We determine at what pressure the density of Li2AgSn (F-43m) comes to 5.8 g/cm³ within a tolerance of 0.1 g/cm³. The calculations are carried out with PBEsol in GPAW 26.7.0. Only the settings 0, 5, 10 and 20 GPa are admissible in the runs, which means that the search proceeds over these values alone.

Starting at 5 GPa, we obtain 6.3 g/cm³.

As the current result is too high and pressure raises the density, the search continues on the side this indicates, with 0 GPa. That run gives 5.8 g/cm³.

The result therefore agrees with the target of 5.8 g/cm³ within the tolerance, and no further runs are needed.